**Search over biaxial strain in the (100) plane for a chosen Fermi velocity of TaNi2 (I4/mmm)**

PBE+SOC calculations in GPAW 26.7.0 are used to find the biaxial strain in the (100) plane at which TaNi2 (I4/mmm) has a Fermi velocity of 3.796 ×10⁵ m/s, to within 0.010 ×10⁵ m/s. The calculations used structures previously relaxed with PBE. Runs are limited to 0, +0.75, +1.5 and +2.25 %.

The first run, at 0 %, gives 3.842 ×10⁵ m/s. The first run used a setting at one end of the available range, and its value came out too high. Only settings on one side remain, so the next run uses +0.75 %. It gives 3.799 ×10⁵ m/s. Result at +0.75 %: 3.799 ×10⁵ m/s, which meets the target.